# Finding the share of Zr replaced by Ti that gives Zr3HfO8 (I-42m) a target electronic permittivity

Search for Zr3HfO8 (I-42m): at what share of Zr replaced by Ti is the electronic permittivity equal to 5.93, within 0.08? Each run is a PBEsol calculation in VASP. Runs are available only at 0, 33.3, 66.7 and 100 %.

At 0 %, the first run gives 5.48.

Since the first value was too low and came from an end setting, the search can only move one way. It moves to 66.7 %, which gives 5.98.

That is close enough to 5.93. Search done after two runs.